For TiNbO4 (Cmmm), the strain along [100] under uniaxial stress giving a mean nearest-neighbour distance of 1.976 Å within 0.001 Å is located with r2SCAN calculations in the unnamed plane-wave code. Calculations are available only at -2.25, -1.5, -0.75 and 0 %.

The calculation at -2.25 % comes first and gives 1.972 Å. -1.5 % is chosen next because the value is too low and stretching a crystal usually moves its atoms apart. It gives 1.976 Å. This lies within tolerance, so the search stops after two runs.